This search looks for the pressure that gives GeO2 (rutile) a volume per atom of 9.173 Å³. The tolerance is 0.020 Å³. Each run uses PET-OMAD-S in UPET 0.3.1. Only 0, 3, 6 and 9 GPa can be used. Other settings are not available for runs.

At 0 GPa, the first calculation gives 9.418 Å³.

So far the result is too high. Since pressure lowers the volume per atom, the search moves to 3 GPa. That run gives 9.295 Å³.

A straight line through the last two runs reaches the target at about 6.0 GPa. The nearest available setting is 6 GPa. It gives 9.181 Å³.

The result meets the target of 9.173 Å³ within the tolerance. The search stops after three runs.